**Finding the pressure that gives Sn (I4_1/amd) the wanted density**

We want the pressure at which Sn (I4_1/amd) has a density of 8.035 g/cm³, give or take 0.050 g/cm³. I used PET-MAD-S 1.6 in UPET to find it. Any run would have to use one of 0, 2, 4, 6 and 8 GPa.

The first run, at 0 GPa, gives 7.146 g/cm³. The current value is too low. The relevant fact here is that pressure raises the density. Following it, the next setting is 4 GPa. That run gives 7.666 g/cm³.

From the last two runs, a linear estimate gives about 6.8 GPa. The closest available choice is 6 GPa. The result there is 7.877 g/cm³. Drawing a straight line through the last two points puts the target near 7.5 GPa. The nearest setting I can use is 8 GPa. It gives 8.063 g/cm³. This is close enough to 8.035 g/cm³. The search ends after four runs.

For reference, this is the full list of runs in order.

| pressure (GPa) | density (g/cm³) |
|---|---|
| 0 | 7.146 |
| 4 | 7.666 |
| 6 | 7.877 |
| 8 | 8.063 |